Search over strain along [001] under uniaxial stress for the target volume per atom of SiSn3O8 (Cmmm)

For SiSn3O8 (Cmmm), we vary the strain along [001] under uniaxial stress and calculate the volume per atom with PW91 in SIESTA until it meets 11.689 Å³, within 0.005 Å³. Our setup supports runs at 0, +1, +2 and +3 % only.

The search begins at 0 %, with a result of 11.620 Å³.

The value so far is too low. Since stretching a crystal usually gives it more volume, the search moves to +1 %, which gives 11.655 Å³.

A linear estimate from the last two runs puts the target near +2.0 %. We run at +2 %, the closest available setting, and obtain 11.689 Å³.

That is within the tolerance, which ends the search after three runs.